For SiC (wurtzite), I searched for the share of C replaced by Ge that brings the lattice parameter a to 3.73 Å ± 0.04 Å. All runs used mBEEF in VASP. Only the settings 0, 16.7, 50, 83.3 and 100 % are open to me for calculations.

I started at 50 % and obtained 3.46 Å. With the value too low and only one run done, I chose 16.7 % as a probe. It gave 3.20 Å.

From a straight line through the last two runs I expected the target near 85 %. The run at 83.3 %, the nearest setting, gave 3.75 Å. The result lies within the tolerance of the target, so no further runs are needed.